The search runs over 9 point defects in crystals that contain nitrogen. The target maximum gap near the Fermi level is 2.1 eV, within 0.1 eV. One candidate at a time gets a PBEsol calculation in SIESTA 5.4.2.

Here is the change in volume per atom of each candidate. We know these from earlier calculations.

| candidate | crystal structure | defect | change in volume (%) |
|---|---|---|---|
| BN | wurtzite | C-doped, cell of 36 atoms | 0.842 |
| Al2B3PN4 | Imm2 | 6.67% Si | 1.494 |
| ZnSiN2 | P3m1 | 11.1% In, −0.75% biaxial strain in the (0001) plane | 1.167 |
| Li4NF | I4_1/a | O-doped, cell of 48 atoms | 0.640 |
| Sc5Al2N7 | I-4m2 | 7.14% C | 1.002 |
| Li5NCl2 | R-3m | O-doped, cell of 32 atoms | 0.360 |
| Sc3In2N5 | C2/m | Ti-doped, cell of 30 atoms | -0.944 |
| SiGe5N8 | Pm | Ga-doped, cell of 28 atoms | 0.858 |
| ScInN2 | R-3m | 14.3% Zr, +1.2% biaxial strain in the (0001) plane | 0.882 |

For point defects in crystals that contain nitrogen, a larger change in volume per atom mostly goes with a smaller maximum gap near the Fermi level. That is what earlier results show. So it guides which candidate we pick. The search begins with Sc5Al2N7 with 7.14% C. Its maximum gap near the Fermi level is 0.8 eV. Below target. We go to O-doped Li5NCl2, with its smaller change in volume per atom of 0.360 %, and get 2.1 eV. That is close enough to the target. This crystal is the one, and it took two runs to find.